### Search over shear strain between [11-20] and [0001] for the wanted effective hole mass of ScGaN2 (P3m1)

This part of the work searches over shear strain between [11-20] and [0001] for ScGaN2 (P3m1) until its effective hole mass matches 0.926 mₑ to within 0.010 mₑ, using LDA calculations in CP2K. For the geometry, we relied on structures relaxed earlier with PBEsol. Runs are only possible at 0, +1.8, +3.6 and +5.4 %.

We started at 0 % and got 0.701 mₑ. A value that is too low from the very end of the range narrows things down to one side. Our next run therefore used +3.6 %, and it returned 0.927 mₑ.

That is within the tolerance, so the search ends here after two runs. For exactly 0.926 mₑ, interpolation between the runs gives a setting of about +3.58 %.